The task is to find the biaxial strain in the (001) plane that brings the band gap of SnPb3O4 (I4mm) to 1.185 eV, within 0.020 eV. Each run uses SCAN in GPAW. The crystal structures come from an earlier relaxation with a different method, rev-vdW-DF2. Only the settings -2.4, -1.2, 0, +1.2 and +2.4 % are available for this search.

A first run at -2.4 % returns 0.822 eV.

The opening run takes the outermost setting and falls short of the target. No setting lies further out, so the next candidate is 0 %. It gives 0.994 eV.

The last two runs, joined by a straight line, point to about +2.7 %. The search takes +2.4 %, the nearest available, and obtains 1.173 eV.

This result is close enough to 1.185 eV, and the search ends after three runs.

The following table gives all runs in the order in which they were made.

| strain (%) | band gap (eV) |
|---|---|
| -2.4 | 0.822 |
| 0 | 0.994 |
| 2.4 | 1.173 |